Here the target is an elastic constant C44 of 36.77 GPa, within 2.00 GPa. There are 11 crystals of space group P6/mmm to choose from. We work through them one at a time with MACE-MPA-0 in MACE 0.3.16. Earlier calculations give the formation energy of each candidate. They are listed below.

| candidate | formation energy (eV/atom) |
|---|---|
| Li2LaAl3 | −0.306 |
| YMn6Si2Ge2Sn2 | −0.269 |
| Zn3Tl2TeN2 | 0.120 |
| CdCo | 0.317 |
| NbIr6Ge6 | −0.111 |
| EuYAl6Ru4 | −0.518 |
| GaIr3Ge2 | −0.200 |
| HfCo3P2 | −0.738 |
| GaRh3Ge2 | −0.452 |
| LaAl3Pd2 | −0.843 |
| In2Ni3Au | −0.047 |

Earlier results for crystals of space group P6/mmm show a pattern. Those with a higher formation energy mostly have a lower elastic constant C44. This guides our choice. First up is LaAl3Pd2, with a result of 54.52 GPa. This is above the target. Next comes EuYAl6Ru4, whose formation energy is higher: −0.518 eV/atom. It gives 71.83 GPa. This goes the wrong way. EuYAl6Ru4 breaks the rule of thumb, which shows that the formation energy alone does not decide. The search continues. A higher formation energy should bring the value down. So we try In2Ni3Au, at −0.047 eV/atom. The result is 35.38 GPa. In2Ni3Au gives 35.38 GPa, which meets the target of 36.77 GPa. That took three runs.